This search asks which share of Ga replaced by Al gives YGa2InO6 (R3) an effective electron mass of 0.297 mₑ, within 0.005 mₑ. The calculations are done with PBEsol in VASP 6.6.1. Runs can be done at 0, 25, 50, 75 and 100 %, but not at any setting in between or beyond.

Our starting point is 100 %, which gives 0.372 mₑ. The first run used the setting at one end of the range, and its value came out too high. That leaves only settings on one side, so the next run uses 75 %. It gives 0.344 mₑ. A linear estimate from the last two runs points to about 33 %. We use 25 %, the nearest setting we can run, and obtain 0.297 mₑ. That is close enough to the target of 0.297 mₑ, so the search ends after three runs.